**Finding the biaxial strain in the (0001) plane that gives Rh3Pb2S2 (R-3m) a target density of states near the Fermi level**

I wanted to find the biaxial strain in the (0001) plane at which the density of states near the Fermi level of Rh3Pb2S2 (R-3m) reaches 0.572 states/eV per atom, within 0.006 states/eV per atom, using LDA calculations in FLEUR. Structural relaxation was done separately, with PBEsol, before these runs. The available settings are limited to -2, -1, 0, +1 and +2 %, and I have no runs at any other value.

I started at 0 % and obtained 0.513 states/eV per atom. The value is below the target. To find the direction, I tried +1 %, which gave 0.544 states/eV per atom. From a straight line through the last two runs I expected the target near +1.9 %. The run at +2 %, the nearest setting, gave 0.573 states/eV per atom. The result lies within the tolerance of the target, so no further runs are needed.

The table below lists all runs described above in the order in which I made them.

```
strain (%)  DOS within 0.2 eV of the Fermi level (states/eV per atom)
0                                                               0.513
1                                                               0.544
2                                                               0.573
```